For LiAuO (Fddd), I searched for the pressure that sets its mean nearest-neighbour distance to 1.9436 Å, within 0.0040 Å, using PET-MAD-S 1.6 in UPET. Only the following settings could be computed: 0, 5, 10, 15 and 20 GPa.

The first calculation, at 0 GPa, comes out at 2.0007 Å. So far the value was too high. It is well established that pressure usually brings the atoms closer together, so the next setting to try was 5 GPa, and it gave 1.9777 Å. I moved the right way but fell short, so next came 15 GPa, which gives 1.9425 Å. This falls within the tolerance, and I stopped there. By interpolation between the runs, 1.9436 Å itself lies at about 14.69 GPa.